Calculations with PBEsol in VASP, carried out for one candidate at a time, are used to find which of 11 crystals that contain cadmium has a formation energy of -0.62 eV/atom within 0.08 eV/atom.

Already known for all candidates is the mean atomic mass, shown in the table below.

| candidate | structure | mean atomic mass (u) |
|---|---|---|
| Zn2Cd2GeSnO8 | Pmm2 | 48.21 |
| Cd3SnTe2Se2 | Pmmm | 108.64 |
| Cd3HgSe2S2 | Pmm2 | 94.99 |
| CdTiO3 | Pna2_1 | 41.65 |
| MgCdTe2 | I-42d | 97.98 |
| Sr3Al6InCd2Sb3 | P31m | 75.31 |
| Zn4CdHgS6 | Pm | 63.91 |
| Mg7CdTe2Se2S4 | Pm | 51.50 |
| ZrCdPbTe4 | R3m | 131.60 |
| Mg4ZnCdO6 | C2/m | 30.92 |
| ZnCd4HgTe4Se2 | P3m1 | 115.33 |

Among crystals that contain cadmium, a higher mean atomic mass has in earlier results mostly gone together with a higher formation energy, and the selection follows this relation.

1. The search begins with CdTiO3, whose formation energy comes out as -2.34 eV/atom.
2. As the result falls short of the target, the next candidate has a higher mean atomic mass. This is Cd3SnTe2Se2, at 108.64 u, which gives -0.35 eV/atom.
3. By a linear estimate, the target corresponds to a mean atomic mass of about 99.55 u. MgCdTe2, whose mean atomic mass of 97.98 u is nearest among the remaining candidates, yields -0.60 eV/atom.

This crystal thus meets the target of -0.62 eV/atom within the tolerance and ends the search after three runs.